# Selecting from crystals that contain germanium by Debye temperature

Which of 11 crystals that contain germanium has a Debye temperature of 244.6 K, within 20.0 K? We answer this one candidate at a time. Each calculation uses PET-OMAD-S+D3(BJ) in UPET 0.3.1. The mean atomic mass is known for all candidates. The table gives it.

\begin{tabular}{lrr}
\hline
candidate & structure & mean atomic mass (u) \\
\hline
Si2Ge3SnN8 & Pm & 36.06 \\
GeSnO4 & Cmmm & 42.56 \\
TiSiGeN4 & Pm & 29.23 \\
GeSn5C6 & P31m & 61.52 \\
Ge5SnN8 & Pm & 42.42 \\
AlGeP & P3m1 & 43.53 \\
SiGe5N8 & R-3m & 35.95 \\
Zn2SiGeSb4 & I-4 & 89.81 \\
SiGe4SnN8 & Pm & 39.24 \\
Si3GeO8 & R-3 & 23.74 \\
Si3GeSe4S4 & P1 & 50.08 \\
\hline
\end{tabular}

The choice rests on earlier results for crystals that contain germanium. There, a higher mean atomic mass mostly comes with a lower Debye temperature. The first calculation is for SiGe4SnN8. It yields 526.4 K. The value is too high. We choose GeSn5C6, whose mean atomic mass is higher, at 61.52 u. It returns 484.9 K. This is too high. So a crystal with a higher mean atomic mass comes next. That is Zn2SiGeSb4, with a mean atomic mass of 89.81 u. It gives 246.7 K. The result meets 244.6 K. So this crystal is the answer.